Search among films that contain phosphorus for a target ionisation energy

Which of 14 films that contain phosphorus has an ionisation energy of 5.775 eV, within 0.030 eV? The ionisation energy is calculated with PW91 in GPAW, one candidate at a time. The geometries had been relaxed with PBEsol before the present calculations. Known values of the band gap, from previous calculations, for all candidates:

```
candidate         crystal structure                    film  band gap (eV)
AlInP2(11-20)                  P3m1                  18.0 Å            1.3
ZnP2(001)                  P4_12_12                  18.4 Å            1.4
In3As2P(010)                   Imm2                  19.2 Å            0.6
InP(110)                          –   8 Å, P at the surface            1.3
Al2SbP(11-20)                   R3m                   8.2 Å            0.9
Ga2PN(100)                   Pmn2_1                   7.0 Å            2.0
Ga2AsP(11-20)                   R3m                   7.8 Å            1.2
Al2GaAsP2(11-20)               P3m1                   5.9 Å            0.4
In2AsP(110)                       –  8 Å, As at the surface            1.1
In2PN(110)                        –   8 Å, N at the surface            0.2
Ga2InAs2P(11-20)               P3m1                   8.1 Å            1.1
In3AsP2(11-20)                 P3m1                  10.5 Å            1.0
Li3PS4(100)                   I-42m                  13.9 Å            2.1
Al3GaSb3P(010)                   Cm                   4.2 Å            1.5
```

Previous results on films that contain phosphorus indicate that the ionisation energy is mostly higher when the band gap is larger. This trend directs the search.

The search starts with AlInP2(11-20), which gives 5.292 eV. This is too low, so the next candidate has a larger band gap: Ga2PN(100), with 2.0 eV. It gives 5.611 eV. The value is too low. The candidate Li3PS4(100) has a larger band gap, 2.1 eV, and its result is 5.756 eV. The search ends with this crystal.